### Tuning KLiNb2Se4 (P-3m1) to a wanted minimum direct gap by varying the strain along [11-20] under uniaxial stress

We want the strain along [11-20] under uniaxial stress at which KLiNb2Se4 (P-3m1) has a minimum direct gap of 1.296 eV, give or take 0.005 eV. The runs below use PBE in CP2K. The crystal structures were relaxed beforehand with PBEsol, not with the method used for these values. For this one, runs can be done at 0, +1, +2 and +3 % and nowhere in between.

I started at 0 %, which gives 1.340 eV. Too high on the first try, and that try was already at one end of the range. So the remaining candidates all lie on one side, and the next run uses +2 %, giving 1.263 eV.

A linear estimate from the last two runs says about +1.1 %. So the next run is at +1 %, the nearest available, giving 1.298 eV. That meets the target within the tolerance, and the search ends here.

For reference, here are all the runs described above, in the order they were made:

| strain (%) | minimum direct gap (eV) |
|---|---|
| 0 | 1.340 |
| 2 | 1.263 |
| 1 | 1.298 |